To determine the strain along [001] under uniaxial stress at which MgZn2O3 (I4/mmm) attains a mean nearest-neighbour distance of 2.065 Å, within 0.002 Å, a series of LDA calculations was carried out in VASP 6.6.1. Only the settings -2.25, -1.5, -0.75 and 0 % can be examined, as the runs are restricted to these values.

Starting at 0 %, the calculation gives 2.096 Å. It is known that stretching a crystal usually moves its atoms apart. As the result so far was too high, the search continued with -1.5 %, yielding 2.064 Å. The target is thus reached at -1.5 %, where the calculation gives 2.064 Å. By interpolation, the value would equal 2.065 Å precisely at approximately -1.453 %.